This search goes through 13 crystals of four elements, calculating one mean nearest-neighbour distance at a time with r2SCAN in VASP 6.6.1, until one comes within 0.030 Å of 2.769 Å. Here are the candidates with their mean atomic mass, which is known in advance.

```
candidate   structure  mean atomic mass (u)
LaScCdO4         I4mm                  51.5
Nb5MoP3C3        P3m1                  57.5
LiMgCo12P8      P-6m2                  44.8
ZnBeHgS3         P3m1                  61.9
In2AgAsSe2      I-4m2                  95.1
ZrHfTe2Se2       P2/m                 113.8
AlIn2Sb2P        P3m1                  88.5
Si2Ge2PbC        Imm2                  70.1
ZrHfSi2O8        P422                  37.8
LiMgPdSn       P4_222                  64.1
In2CdSe2S2         C2                  80.6
CaYCu3S4        P-43m                  49.8
Zr2HfNb2N5        R3m                  61.7
```

We can narrow the search with a trend seen in earlier results for crystals of four elements: those with a higher mean atomic mass mostly also have a larger mean nearest-neighbour distance.

1. A first calculation for Si2Ge2PbC gives 2.131 Å.
2. The value falls short of the target, so we go to a higher mean atomic mass. For ZrHfTe2Se2 (mean atomic mass 113.8 u), the result is 2.748 Å.

This result meets the tolerance, so this crystal is the one we wanted.